# Minimum direct gap of crystals that contain aluminium: search for a target value

Which of 11 crystals that contain aluminium has a minimum direct gap of 1.07 eV, within 0.10 eV? The minimum direct gap is calculated with RPBE in VASP, one candidate at a time. Structures used here come from an earlier relaxation with PBE.

The candidates and their known mean atomic masses are:

```
candidate         mean atomic mass (u)
AlPO4 (P3_221)                    20.3
Al4C3 (R-3m)                      20.6
AlGa2As3 (Imm2)                   65.2
Al2Ga6P7N (Pm)                    43.9
AlInCu2O4 (C2/m)                  41.6
AlGaS3 (R3c)                      38.6
AlInAsP (P3m1)                    61.9
InAlSb2 (R3m)                     96.3
AlIn2As2P (Imm2)                  72.9
Lu4NbAlO10 (Cc)                   61.2
AlIn2AsP2 (Imm2)                  65.6
```

Earlier data on crystals that contain aluminium show that the minimum direct gap is mostly smaller where the mean atomic mass is higher. This holds for crystals that contain aluminium and directs the search. The search starts with InAlSb2, which gives 0.29 eV. The result falls short of the target. AlIn2As2P, whose mean atomic mass is lower at 72.9 u, follows and gives 0.47 eV. The target lies above this value, so AlIn2AsP2, at a lower mean atomic mass of 65.6 u, is calculated next: 1.00 eV. This is the crystal that was looked for, and the search ends.